### Matching a wanted maximum zone-centre phonon frequency without LO shift within crystals that contain copper

The aim here is to find, among 11 crystals that contain copper, one with a maximum zone-centre phonon frequency without LO shift of 610.68 cm⁻¹ to within 20.00 cm⁻¹. Each candidate gets its own LDA calculation in VASP, one after the other.

The table below collects the mean nearest-neighbour distance of each candidate, taken from earlier calculations.

```
candidate          mean nearest-neighbour distance (Å)
CuMo (P4/mmm)                                   2.5443
Cu2O (Pn-3m)                                    1.8107
CoCu2 (fluorite)                                2.3150
Be2CuAs2 (P-3m1)                                2.2730
ZnNiCu2 (P4/mmm)                                2.4754
CuScO2 (P6_3/mmc)                               1.8700
InNi2Cu (P4/mmm)                                2.5687
Al4CuMo (I4/mmm)                                2.5569
Cu2Au (CdI2 type)                               2.5186
CuPd2Sn (Heusler)                               2.6757
TaCu2 (P6/mmm)                                  2.4682
```

For crystals that contain copper, past results suggest that a lower maximum zone-centre phonon frequency without LO shift usually comes with a larger mean nearest-neighbour distance. We pick candidates with that in mind. We began with CuMo, whose maximum zone-centre phonon frequency without LO shift comes out at 263.44 cm⁻¹. The result is below the target, so the next pick has a smaller mean nearest-neighbour distance. That is CuScO2, with 1.8700 Å, and it gives 769.34 cm⁻¹. Too high. Going to a larger mean nearest-neighbour distance, we tried Be2CuAs2 (2.2730 Å) and got 465.49 cm⁻¹. After three runs, we have not found the crystal we were looking for. The results and the search rule point to a mean nearest-neighbour distance between 1.8700 Å and 2.2730 Å, aiming at 610.68 cm⁻¹, yet no candidate left to try has a value there. Of everything computed, Be2CuAs2 came closest with 465.49 cm⁻¹.